Among 16 films that contain gallium, one with a surface energy of 0.92 J/m², within 0.05 J/m², was searched for by calculating candidates one by one with MACE-MPA-0+D3(BJ) in MACE 0.3.16. For each candidate, the table below lists the mean nearest-neighbour distance from earlier calculations.

```json
[
  {"candidate": "Ga2PN(100)", "crystal structure": "Pmn2_1", "film": "7.0 Å", "mean nearest-neighbour distance (Å)": 1.996},
  {"candidate": "Al4GaSb4P(11-20)", "crystal structure": "R3m", "film": "6.4 Å", "mean nearest-neighbour distance (Å)": 2.539},
  {"candidate": "Li3AlGa2O6(010)", "crystal structure": "C2/m", "film": "13.0 Å", "mean nearest-neighbour distance (Å)": 1.959},
  {"candidate": "GaSb(10-10)", "crystal structure": "wurtzite", "film": "11.4 Å", "mean nearest-neighbour distance (Å)": 2.627},
  {"candidate": "Ga4CdSb4S(11-20)", "crystal structure": "R3m", "film": "8.6 Å", "mean nearest-neighbour distance (Å)": 2.561},
  {"candidate": "GaInO3(0001)", "crystal structure": "R-3", "film": "4.7 Å", "mean nearest-neighbour distance (Å)": 2.004},
  {"candidate": "Ga4InP5(11-20)", "crystal structure": "R3m", "film": "7.8 Å", "mean nearest-neighbour distance (Å)": 2.352},
  {"candidate": "Sr2GaSbO6(100)", "crystal structure": "I4/m", "film": "5.5 Å", "mean nearest-neighbour distance (Å)": 2.021},
  {"candidate": "ScGaO3(100)", "crystal structure": "C2/m", "film": "19.0 Å", "mean nearest-neighbour distance (Å)": 1.897},
  {"candidate": "GaIn4As5(11-20)", "crystal structure": "R3m", "film": "6.4 Å", "mean nearest-neighbour distance (Å)": 2.574},
  {"candidate": "Al4GaAs5(100)", "crystal structure": "I-4", "film": "18.0 Å", "mean nearest-neighbour distance (Å)": 2.459},
  {"candidate": "GaN(10-10)", "crystal structure": "wurtzite", "film": "13.8 Å", "mean nearest-neighbour distance (Å)": 1.907},
  {"candidate": "GaAlAs2(010)", "crystal structure": "Cm", "film": "11.9 Å", "mean nearest-neighbour distance (Å)": 2.440},
  {"candidate": "GaInP2(11-20)", "crystal structure": "P3m1", "film": "4.0 Å", "mean nearest-neighbour distance (Å)": 2.356},
  {"candidate": "ScAlGaN3(11-20)", "crystal structure": "P3m1", "film": "4.8 Å", "mean nearest-neighbour distance (Å)": 1.886},
  {"candidate": "Al2GaAs2P(010)", "crystal structure": "Imm2", "film": "18.0 Å", "mean nearest-neighbour distance (Å)": 2.383}
]
```

In earlier results for films that contain gallium, those with a larger mean nearest-neighbour distance were mostly found to have a lower surface energy, and the candidates were selected accordingly.

1. Starting with Sr2GaSbO6(100), we obtain a surface energy of 1.24 J/m².
2. With the value above the target, we turned to Ga4InP5(11-20), whose mean nearest-neighbour distance is larger at 2.352 Å, giving 0.89 J/m².

No other candidates were needed, because this crystal meets the target of 0.92 J/m² within the tolerance.